Searching crystals that contain gallium for a target volume per atom

I ask which of 12 crystals that contain gallium has a volume per atom of 26.08 Å³, within 0.50 Å³, and calculate the volume per atom one candidate at a time with rev-vdW-DF2 in VASP 6.6.1. I use the known mean atomic mass of the candidates, given below, to guide the search.

| candidate | structure | mean atomic mass (u) |
|---|---|---|
| GaCCl | P-3m1 | 39.1 |
| Ga3B3P2N4 | P-6m2 | 30.0 |
| GaTlO2 | P4mm | 76.5 |
| MnGa2S4 | R3m | 46.1 |
| CrGaS2I2 | Pmm2 | 73.3 |
| Ga4TeSeS2 | Cm | 68.7 |
| Ga2CdSiO6 | P-6m2 | 37.6 |
| GaIn5As6 | P31m | 91.1 |
| GaIn3Se3S | Cm | 85.4 |
| GaInTe2 | I4/mcm | 109.9 |
| Ga2InN3 | P6_3/mcm | 49.4 |
| Ga3In2As2N3 | R3m | 63.1 |

Since earlier results for crystals that contain gallium mostly pair a higher mean atomic mass with a larger volume per atom, I use the mean atomic mass to pick which candidate to try.

I start with Ga3B3P2N4, whose volume per atom comes out as 15.29 Å³. The value lies below the target, so I select CrGaS2I2, with a higher mean atomic mass of 73.3 u. I find 26.24 Å³. This crystal is the one sought, as its value is close enough to 26.08 Å³ to meet the tolerance.